# The band gap as a search criterion across crystals of four elements

This search covers 15 crystals of four elements. We seek a band gap of 1.145 eV within 0.100 eV. Each candidate is calculated in turn with PBEsol in SIESTA 5.4.2. The formation energy of the candidates, from earlier calculations, is listed below.

\begin{tabular}{lrr}
\hline
candidate & structure & formation energy (eV/atom) \\
\hline
SrCaNCl & R3m & -1.80 \\
GaInHgS4 & Aem2 & -0.55 \\
Al2In2SbAs3 & R3m & -0.23 \\
ZrTiPb2O6 & R3m & -2.56 \\
HfTi2NbSi8 & Amm2 & -0.63 \\
SbAsTe2S & Cm & 0.03 \\
Zn2Cd3TeS4 & I-4m2 & -0.60 \\
GaIn2AsP2 & P3m1 & -0.24 \\
AlGaSbAs & Cm & -0.22 \\
GaCuSi2O6 & R3 & -2.07 \\
CoNiCuPt & Pmmm & 0.03 \\
Ba2ZrHfO6 & Fm-3m & -3.55 \\
Co2CuPtO4 & P2/m & -1.00 \\
YAl2InN4 & I-4m2 & -1.12 \\
HfTi2NbO8 & Cm & -3.16 \\
\hline
\end{tabular}

This trend holds for crystals of four elements in earlier results: a higher formation energy mostly means a smaller band gap. It guides the next choice. A first calculation, for SrCaNCl, gives 2.123 eV. Too high, so a crystal with a higher formation energy is tried: HfTi2NbSi8, at −0.63 eV/atom, which gives 0.000 eV. A linear estimate from the last two results points to a formation energy near −1.26 eV/atom. The closest remaining candidate is YAl2InN4 (−1.12 eV/atom). Its result is 1.085 eV. This crystal matches the target of 1.145 eV. No further candidates are needed.